The question here is at which pressure the density of Te2Se7 (P1) reaches 6.166 g/cm³, within 0.020 g/cm³. Calculations with PET-OMAD-S in UPET are used to answer it. Calculations are available only at the following settings: 0, 0.5, 1 and 2 GPa.

At 0 GPa, the first run gives 5.837 g/cm³. With the result too low, we can rely on a simple physical fact: pressure raises the density. The setting that this suggests next is 1 GPa, and it gives 6.023 g/cm³. A straight line through the last two runs reaches the target at about 1.77 GPa. The nearest available setting is 2 GPa, which gives 6.176 g/cm³. With that, the target is met within the tolerance, and the search ends.